**Search for a target net spin moment per atom among crystals of space group R-3m**

Calculations with PBE in Quantum ESPRESSO 7.5 are used to identify, among 9 crystals of space group R-3m, a crystal with a net spin moment per atom of 1.16 μB, within 0.04 μB. Candidates are taken one at a time. The structures used here had been relaxed previously with a separate method, PBEsol. For each candidate, the density of states near the Fermi level has been determined in earlier calculations:

```json
[
  {"candidate": "NiPt", "DOS within 0.2 eV of the Fermi level (states/eV per atom)": 1.43},
  {"candidate": "NaNiO2", "DOS within 0.2 eV of the Fermi level (states/eV per atom)": 0.55},
  {"candidate": "Fe2CoNi", "DOS within 0.2 eV of the Fermi level (states/eV per atom)": 1.18},
  {"candidate": "CoPt", "DOS within 0.2 eV of the Fermi level (states/eV per atom)": 1.02},
  {"candidate": "FeAgO2", "DOS within 0.2 eV of the Fermi level (states/eV per atom)": 0.85},
  {"candidate": "AlCo", "DOS within 0.2 eV of the Fermi level (states/eV per atom)": 0.86},
  {"candidate": "Fe2PI", "DOS within 0.2 eV of the Fermi level (states/eV per atom)": 0.93},
  {"candidate": "Al3Co2", "DOS within 0.2 eV of the Fermi level (states/eV per atom)": 0.66},
  {"candidate": "CoRh", "DOS within 0.2 eV of the Fermi level (states/eV per atom)": 1.41}
]
```

For crystals of space group R-3m, a higher density of states near the Fermi level has in earlier results usually been accompanied by a larger net spin moment per atom. The next candidate was selected accordingly. Starting with Fe2PI, the calculated value is 0.51 μB. Since the result is too low, CoRh is chosen next for its higher density of states near the Fermi level of 1.41 states/eV per atom. Its calculated value is 1.15 μB. As the result lies within the tolerance, the search ended with this crystal.